Finding the pressure that gives KNaNiF4 (I4mm) a wanted lattice parameter c

We look for the pressure that brings the lattice parameter c of KNaNiF4 (I4mm) to 12.39 Å, allowing a deviation of 0.02 Å. The runs are PET-OMat-S calculations carried out in UPET 0.3.1. Here the available settings are 0, 2.5, 5 and 7.5 GPa, and results exist for no others.

A first calculation at 0 GPa yields 12.60 Å.

The result up to now is too high. It is known that pressure usually shortens the lattice parameters, so the setting should be changed in that sense, and we therefore try 5 GPa, obtaining 12.25 Å.

Taking the last two runs as points on a straight line puts the target at roughly 3.0 GPa. Running at 2.5 GPa, as near to that as the settings allow, gives 12.40 Å.

The result agrees with 12.39 Å to within the tolerance, and no further runs are needed.